**Dependence of the density of LaScSi2O7 (C2) on biaxial strain in the (010) plane**

This section determines the biaxial strain in the (010) plane for which the density of LaScSi2O7 (C2) is 4.127 g/cm³ within 0.005 g/cm³. All runs use r2SCAN in VASP 6.6.1. Runs are available at 0, +0.8, +1.6 and +2.4 % and at no intermediate or further settings.

A first run at 0 % results in 4.156 g/cm³. It is known that stretching a crystal usually lowers its density. With the current value too high, this points to +1.6 % as the next setting. The run gave 4.095 g/cm³. A straight line through the last two runs reaches the target at about +0.76 %. The nearest available setting is +0.8 %, which gives 4.126 g/cm³. This meets the target: at +0.8 %, the value is 4.126 g/cm³.